Question: at which biaxial strain in the (001) plane does the minimum optical phonon frequency of LaNbO4 (I4_1/a) reach 98.9 cm⁻¹, within 0.5 cm⁻¹? Calculations with PBE in the unnamed code answer it. The accessible settings are limited to 0, +0.5, +1 and +1.5 %.

The search starts at 0 %, which gives 90.1 cm⁻¹. An extreme setting was tried first, and its value is too low. The search therefore moves to the remaining side, starting with +0.5 %, which yields 93.3 cm⁻¹. A straight line through the last two runs reaches the target at about +1.38 %. The nearest available setting is +1.5 %, which gives 99.1 cm⁻¹. The result is close enough to 98.9 cm⁻¹, and the search is complete after three runs.